Finding the biaxial strain in the (0001) plane that gives SrGaSiH (P3m1) a chosen minimum direct gap

We want the minimum direct gap of SrGaSiH (P3m1) to come to 0.78 eV, give or take 0.03 eV, by changing the biaxial strain in the (0001) plane. Each run is a calculation with r2SCAN in VASP 6.6.1. The crystal structures used here had been relaxed beforehand with PBEsol. Only the following settings are available for runs: 0, +1.2, +2.4 and +3.6 %.

The first run, at 0 %, gives 1.43 eV.

The result at the extreme setting exceeds the target, which leaves settings on a single side. Of these, +2.4 % is the next to run, and it returns 1.01 eV.

A straight line through the last two runs reaches the target at about +3.7 %. The nearest available setting is +3.6 %, which gives 0.78 eV.

Since this is within the tolerance, the search is finished after three runs.